**Ti (hcp): the pressure required for a specified basal-plane product of resistivity and mean free path**

Calculations with PBEsol in Quantum ESPRESSO 7.5 were used to establish the pressure at which Ti (hcp) attained a basal-plane product of resistivity and mean free path of 12.03 ×10⁻¹⁶ Ω m², with a tolerance of 0.03 ×10⁻¹⁶ Ω m². The grid of settings comprised 0, 4, 8, 12 and 16 GPa only.

The search began at 0 GPa, where the value was 12.30 ×10⁻¹⁶ Ω m². A value that was too high came from the first run, which used an extreme setting. The remaining settings all lay on one side, so 8 GPa was taken next, with a result of 11.96 ×10⁻¹⁶ Ω m². The runs at 0 GPa and 8 GPa lay on either side of the target. The next calculation, at 4 GPa, gave 12.13 ×10⁻¹⁶ Ω m². The search ended without a suitable setting. The results for the neighbouring settings 4 GPa and 8 GPa bracketed the target of 12.03 ×10⁻¹⁶ Ω m², yet both lay outside the tolerance. Of the two, 8 GPa came closest, giving 11.96 ×10⁻¹⁶ Ω m², and a straight line between them reached the target at roughly 6.4 GPa.